The question addressed here is what biaxial strain in the (001) plane gives Sc2AlInN4 (P2/m) a volume per atom of 10.53 Å³, within 0.01 Å³. It is answered by a sequence of MACE-MPA-0+D3(BJ) calculations in MACE. Calculations are available only at the following settings: -1.5, -1, -0.5 and 0 %.

The initial setting is 0 %, and the corresponding result is 10.77 Å³.

So far the result is too high. It is known that stretching a crystal usually gives it more volume. The search therefore moves to -1 %, which yields 10.61 Å³.

From the last two runs, a linear estimate puts the target at about -1.50 %. Of the settings available, -1.5 % lies closest, and there the result is 10.53 Å³.

With this result inside the tolerance, the search is complete after three runs.

For reference, all runs are summarised below in chronological order.

| strain (%) | volume per atom (Å³) |
|---|---|
| 0 | 10.77 |
| -1 | 10.61 |
| -1.5 | 10.53 |